**Screening crystals that contain zinc by effective hole mass**

Target: an effective hole mass of 2.3 mₑ, within 0.1 mₑ. The candidates are 10 crystals that contain zinc. Their effective hole mass is calculated one by one with vdW-DF-cx in SIESTA 5.4.2.

The band gap of every candidate is known from earlier calculations. It is listed below.

```
candidate,band gap (eV)
ZnSn3O4 (P4mm),0.8
TiZnCl2O2 (Pmm2),2.0
MgZn5O6 (Cm),1.3
Zn4Si2GeSnN8 (P1),1.9
ZnCd3Te2Se2 (Amm2),0.5
Mg2ZnCdS4 (Cm),2.2
Zn4TeSe2S (Pmm2),1.2
Mg2Zn5O7 (R3m),1.2
Zn3Cd3Te2Se2S2 (Pm),0.6
ZnHgSeS (R3m),0.3
```

Among crystals that contain zinc, a larger band gap mostly goes with a larger effective hole mass. Earlier results show this. The choice of candidate follows from it.

The search starts with MgZn5O6. The result is 0.6 mₑ.

The result is below the target. So a crystal with a larger band gap comes next: TiZnCl2O2, at 2.0 eV. It yields 2.3 mₑ.

This crystal is the one sought. The search ends.